Calculations with PET-OMat-S in UPET 0.3.1 were made to find at which biaxial strain in the (001) plane the strain normal to the plane of Ga2InN3 (Cm) would come to -0.8 %, with a tolerance of 0.2 %. No settings other than -3, -1.5, +1.5 and +3 % could be used for the runs.

A first run was made at -3 %. It gave 1.6 %. The value obtained so far was too high. Since a crystal that is stretched in a plane usually gets thinner across it, the next run used -1.5 %, which gave 0.8 %. A linear estimate from the last two runs placed the target near +1.5 %. The run was made at the nearest available setting, +1.5 %, and gave -0.8 %. With this value inside the tolerance, the search was complete after three runs.